Using the unnamed code with LDA, I went through 11 crystals that contain bismuth one at a time to find one with a maximum zone-centre phonon frequency without LO shift of 577 cm⁻¹, within 10 cm⁻¹.

From earlier calculations, the volume per atom of each candidate is already known:

| candidate | structure | volume per atom (Å³) |
|---|---|---|
| LaAl2BiO6 | P4/mmm | 10.368 |
| TaPb2BiO6 | I4/m | 14.408 |
| CdBiClO2 | Cmcm | 16.890 |
| ScAl2BiO6 | P4/mmm | 9.706 |
| LuTi2BiO6 | P4/mmm | 11.398 |
| Sr2TaBiO6 | I4/m | 14.194 |
| TiAl2BiO6 | P4/mmm | 9.635 |
| Ca2TaBiO6 | I4/m | 13.534 |
| LuSc2BiO6 | P4/mmm | 12.308 |
| CaBiAsO6 | P312 | 12.622 |
| Ga2BiN3 | P3m1 | 13.445 |

Guide for the choice: in earlier results for crystals that contain bismuth, those with a larger volume per atom mostly have a lower maximum zone-centre phonon frequency without LO shift. The first run is for LuSc2BiO6: 823 cm⁻¹. The result is above the target, so the next candidate should have a larger volume per atom. CdBiClO2 has 16.890 Å³ and comes out at 577 cm⁻¹. This crystal fits the target of 577 cm⁻¹. The search ends here.